The volume per atom of ZnTe (P6_422) depends on the biaxial strain in the (11-20) plane. Target: 24.82 Å³, tolerance 0.05 Å³. Each run is a PBEsol calculation in VASP 6.6.1. The calculations cover -3.6, -2.4, -1.2 and 0 %. No other settings are available.

The first run is at 0 %. It gives 25.15 Å³. The last result was too high. The next step follows because stretching a crystal usually gives it more volume. It is -2.4 %, which gives 24.47 Å³.

The last two points, joined by a straight line, hit the target near -1.2 %. Next run: -1.2 %. Result: 24.80 Å³. Result accepted: -1.2 %, with 24.80 Å³. Total: three runs.